### Finding the biaxial strain in the (001) plane at which ZnCd3Se2S2 (Pm) reaches a target density

For ZnCd3Se2S2 (Pm), the aim is to find the biaxial strain in the (001) plane at which the density comes to 5.03 g/cm³, within 0.02 g/cm³, using Stillinger-Weber calculations in LAMMPS. Only the settings -2.4, -1.2, 0, +1.2 and +2.4 % were available for the runs.

With 0 % as the first setting, the result is 5.19 g/cm³. It is known that stretching a crystal usually lowers its density. With the present value too high, the next run therefore uses +2.4 %, which yields 5.03 g/cm³. Since this result is close enough to the target of 5.03 g/cm³, the search ends.